Which of 11 crystals of space group Pm-3m has a bulk modulus of 129.3 GPa, within 5.0 GPa? Candidates are calculated one by one, using MACE-MPA-0 in MACE.

Values of mean nearest-neighbour distance from earlier calculations are available for all candidates and are given here.

<table>
<tr><th>candidate</th><th>mean nearest-neighbour distance (Å)</th></tr>
<tr><td>Ca3AsN</td><td>2.58</td></tr>
<tr><td>Li12BiSb3</td><td>2.84</td></tr>
<tr><td>Mn3GaC</td><td>2.09</td></tr>
<tr><td>Ca3PN</td><td>2.57</td></tr>
<tr><td>AlFe3C</td><td>2.03</td></tr>
<tr><td>Ba3CdO4</td><td>2.72</td></tr>
<tr><td>Ni3HgC</td><td>2.09</td></tr>
<tr><td>ZnCd3O4</td><td>2.34</td></tr>
<tr><td>Sc3InN4</td><td>2.28</td></tr>
<tr><td>Ca3SbN</td><td>2.64</td></tr>
<tr><td>Zn8Ag7Au</td><td>2.75</td></tr>
</table>

In crystals of space group Pm-3m, earlier calculations show the bulk modulus tending to be lower when the mean nearest-neighbour distance is larger. Candidates are chosen with this in mind. The first candidate is Li12BiSb3, with a bulk modulus of 32.0 GPa. The value falls short of the target. We therefore moved to ZnCd3O4, whose mean nearest-neighbour distance is smaller at 2.34 Å, and obtained 131.1 GPa. The result lies within tolerance of the target of 129.3 GPa, so the search closes with this crystal.